### Locating a crystal with a specified density among crystals of space group R-3c

The aim is to find, among 10 crystals of space group R-3c, one with a density of 6.687 g/cm³ within 0.200 g/cm³. Candidates are calculated one by one using PBE in VASP 6.6.1.

The table below gives the known mean atomic mass of every candidate.

```
candidate	mean atomic mass (u)
LaAl7Au3	83.52
VAl5	30.98
Zr3O	72.42
Lu2O3	79.59
LiOsO3	49.03
Rh2O3	50.76
VBO3	21.95
LaCrO3	47.78
Li3AuO2	41.63
NbAl5	37.97
```

In earlier results for crystals of space group R-3c, crystals whose mean atomic mass is higher mostly have a density that is higher as well. This trend steers the search.

The calculation for VBO3, the first candidate, yields a density of 3.996 g/cm³.

The result lies below the target. We therefore move to a higher mean atomic mass and try LiOsO3 (49.03 u), which gives 8.054 g/cm³.

A straight line through the last two results puts the target at a mean atomic mass of about 39.91 u. Of the remaining candidates, Li3AuO2 comes closest (41.63 u), and it gives 5.766 g/cm³.

The last two results, joined by a straight line, indicate a mean atomic mass of around 44.61 u. The closest candidate still available is LaCrO3 (47.78 u). Its result is 6.620 g/cm³.

This is the crystal the search was looking for, so it ends here.